### The share of Si replaced by Sn at which Si3Ge3N8 (Pm) reaches a given lattice parameter a

At what share of Si replaced by Sn does the lattice parameter a of Si3Ge3N8 (Pm) come to 7.860 Å, within 0.030 Å? This is answered by calculations with vdW-DF-C09, carried out in SIESTA 5.4.2. Calculations exist at 0, 33.3, 66.7 and 100 %. Settings in between were not run.

The first run, at 33.3 %, gives 8.140 Å.

Too high so far. A second point is needed to find the direction, and the run at 100 % gives 8.386 Å.

That moved away from the target. The search therefore turns to 0 %, on the other side, which gives 7.863 Å.

That lies close enough to the target of 7.860 Å, so no further runs are needed.